A target volume per atom among crystals that contain zinc

The target is a volume per atom of 28.241 Å³, with a tolerance of 0.900 Å³. We compute candidates from 12 crystals that contain zinc one after the other, using SevenNet-l3i5 in SevenNet. The following table gives the known mean atomic mass of each candidate:

```
candidate           mean atomic mass (u)
ZnCu2O3 (P-3m1)                    40.08
BaZn4Si3 (P4/mmm)                  60.39
ZnHgSeS (P3m1)                     94.25
ZnCu2GeTe4 (I-42m)                 96.94
Zn3Sb2 (Pn-3m)                     87.93
RbZnCO3F (P-6m2)                   32.84
Mg3ZnF8 (C2/m)                     24.19
Zn3GaInO6 (R3m)                    43.33
ZnCd2SeS2 (P3m1)                   72.22
ZnBe2Br6 (C222)                    62.54
Zn2Cd3Te5 (R3m)                   110.60
Mg5Zn2Al (Amm2)                    34.91
```

Among crystals that contain zinc, a higher mean atomic mass mostly goes with a larger volume per atom, according to earlier results. We use this to pick the next candidate.

We start with BaZn4Si3. The calculation gives 19.476 Å³. The result lies below the target. We move to a higher mean atomic mass and choose Zn3Sb2 (87.93 u), which yields 25.470 Å³. From a linear estimate through the last two points, the target lies at a mean atomic mass of about 100.66 u. ZnCu2GeTe4, at 96.94 u, comes closest and returns 27.978 Å³. This crystal matches the target of 28.241 Å³, and the search stops after three runs.